## Matching a set band gap within crystals of space group P4/mmm

To find which of 9 crystals of space group P4/mmm reaches a band gap of 3.11 eV within 0.10 eV, the band gap is calculated for one candidate after another with HSE06 in the unnamed code.

The table below lists the mean atomic mass already known for each candidate.

```
candidate  mean atomic mass (u)
Ba2SeO                     92.4
K2PdCl4                    46.6
Sr2SO                      55.8
KYSe2                      71.5
Sr2SeO                     67.6
Cd2SO                      68.2
Sn2TeS                     99.3
Li2BrF                     28.2
CuAu                      130.3
```

Trend from earlier results, limited to crystals of space group P4/mmm: higher mean atomic mass, mostly smaller band gap. Candidates are picked accordingly.

1. Starting with Sn2TeS gives a band gap of 0.37 eV.
2. To bring the value up, Sr2SO is taken next, with a lower mean atomic mass of 55.8 u. It gives 3.41 eV.
3. A straight line through the last two results puts the target at a mean atomic mass of about 60.1 u. Of the remaining candidates, Sr2SeO comes nearest, with 67.6 u. It gives 3.12 eV.

It matches the target of 3.11 eV. Search complete after three runs.